Looking among crystals of the CsCl type for a given transverse speed of sound

Question: which of the 12 crystals of the CsCl type has a transverse speed of sound of 3.06 km/s, within 0.07 km/s? I calculate the transverse speed of sound with PBEsol in Quantum ESPRESSO, one candidate at a time.

Table of mean nearest-neighbour distance for the candidates, taken from earlier calculations:

```
candidate  mean nearest-neighbour distance (Å)
LiTl                                      2.96
GaCo                                      2.46
RbI                                       3.77
RbCl                                      3.36
BeNi                                      2.24
SrTl                                      3.48
VMo                                       2.63
AlOs                                      2.59
BePd                                      2.42
WMo                                       2.72
CaCd                                      3.26
RbBr                                      3.51
```

I go by a trend from earlier results for crystals of the CsCl type: the ones with a larger mean nearest-neighbour distance mostly have a lower transverse speed of sound.

The first crystal I calculate is BeNi, with a transverse speed of sound of 3.93 km/s. Too high, so next a crystal with a larger mean nearest-neighbour distance: WMo, at 2.72 Å. It gives 3.10 km/s. This is the crystal sought. Search finished after two runs.